At which strain along [001] under uniaxial stress does the minimum direct gap of Zn3Te2Se (I-4m2) hit 1.041 eV, within 0.008 eV? We find out by running PBEsol calculations in the unnamed code. For this study, runs are limited to -1.2, 0, +1.2 and +2.4 %, with nothing in between.

At 0 %, the first result is 1.026 eV.

This falls short of the target, but from one run the direction is unclear. A run at +2.4 % gives 0.942 eV.

That was the wrong direction, so the following run is at -1.2 % instead. It gives 1.064 eV.

Between -1.2 % and 0 % the result crosses 1.041 eV, but there is no setting in between, and neither end is close enough. We report 0 %, which gives 1.026 eV. A linear estimate places the target near -0.5 %.